## Candidates among crystals that contain zinc with a prescribed maximum zone-centre phonon frequency without LO shift

Which of 15 crystals that contain zinc has a maximum zone-centre phonon frequency without LO shift of 267.49 cm⁻¹, within 20.00 cm⁻¹? The maximum zone-centre phonon frequency without LO shift is calculated for one candidate at a time, with PBEsol in Quantum ESPRESSO. Earlier calculations provide the mean nearest-neighbour distance of every candidate. The values are shown below.

```
candidate          mean nearest-neighbour distance (Å)
Zn4SeS3 (P3m1)                                   2.329
ZnAl2 (CdI2 type)                                2.789
ZnGeN2 (R-3m)                                    2.076
Zn4Te2SeS (P-42m)                                2.441
ZnSe (rock salt)                                 2.633
SrZnO2 (R-3m)                                    1.935
Mg5ZnO6 (P31m)                                   1.971
ZnCdSe2 (R3m)                                    2.490
ZnO (P4_2/mnm)                                   1.938
ZnHgS2 (P-4m2)                                   2.385
MgZn2Se2S (I-4m2)                                2.412
Sc2ZnO4 (R3m)                                    2.008
Zn3BeS4 (P3m1)                                   2.233
MgZn2CdS4 (P3m1)                                 2.373
CsZnP (P-6m2)                                    2.794
```

The choice was guided by earlier results for crystals that contain zinc, in which the maximum zone-centre phonon frequency without LO shift is mostly lower where the mean nearest-neighbour distance is larger. First, ZnHgS2 is calculated, giving a maximum zone-centre phonon frequency without LO shift of 299.45 cm⁻¹. A crystal with a larger mean nearest-neighbour distance is required, as the last value is too high. Zn4Te2SeS, whose mean nearest-neighbour distance is 2.441 Å, yields 269.18 cm⁻¹. The target of 267.49 cm⁻¹ is matched within the tolerance by this crystal, and the search was closed after two runs.